## Finding the share of In replaced by Al that gives In2PO5 (P-1) a wanted density

At which share of In replaced by Al does the density of In2PO5 (P-1) reach 4.41 g/cm³, within 0.10 g/cm³? This is answered with SevenNet-l3i5+D3(BJ) calculations in SevenNet 0.13.0. Possible runs are restricted to the settings 0, 25, 50, 75 and 100 %.

We start at 25 % and obtain 4.88 g/cm³. The value is above the target. With a single point the direction is not yet known, so we try 0 % next and get 5.55 g/cm³. A straight line through the last two runs reaches the target at about 43 %. The nearest available setting is 50 %, which gives 4.43 g/cm³. That is close enough to the target 4.41 g/cm³, and the search ends after three runs.